Determination of the share of Zr replaced by Zn at which Zr (hcp) attains a prescribed lattice parameter a

It is asked at which share of Zr replaced by Zn the lattice parameter a of Zr (hcp) reaches 2.8989 Å, within 0.0300 Å. The question is answered by calculations with PBEsol in VASP. The settings open to calculation are restricted to 0, 25, 75 and 100 %.

The search is begun at 100 %, where 2.6425 Å is obtained.

The first run was made at the outermost setting available, and the value it gave lies below the target. Only settings on one side therefore remain, and the next run is made at 75 %, which gives 2.9068 Å. With this result the target of 2.8989 Å is reached within the tolerance, and the search is ended.